The candidates are 10 crystals that contain aluminium. The goal is a maximum zone-centre phonon frequency without LO shift of 365.40 cm⁻¹, within 40.00 cm⁻¹. We calculate the maximum zone-centre phonon frequency without LO shift of one candidate after another, with PBE+D3(BJ) in the unnamed plane-wave code.

We already have the mean nearest-neighbour distance of each candidate from earlier calculations. They are listed below.

\begin{tabular}{lrr}
\hline
candidate & structure & mean nearest-neighbour distance (Å) \\
\hline
Al3Ga5Se8 & P3m1 & 2.463 \\
AlB3PN3 & Pmm2 & 1.545 \\
GaAlN2 & P4/mmm & 2.070 \\
AlCuSe2 & R-3m & 2.325 \\
AlCuS2 & R-3m & 2.198 \\
AlB3AsN3 & Pmm2 & 1.559 \\
AlCuO2 & R-3m & 1.878 \\
AlAuF4 & Cmmm & 1.920 \\
Al2SbAs & P3m1 & 2.514 \\
AlB3SbN3 & Pmm2 & 1.587 \\
\hline
\end{tabular}

Earlier results for crystals that contain aluminium help here. In these, the maximum zone-centre phonon frequency without LO shift is mostly lower when the mean nearest-neighbour distance is larger.

Start with AlB3SbN3. The result is 1447.15 cm⁻¹. That is too high. So a crystal with a larger mean nearest-neighbour distance is next: Al2SbAs, with 2.514 Å. It gives 359.71 cm⁻¹. This is the crystal we were looking for.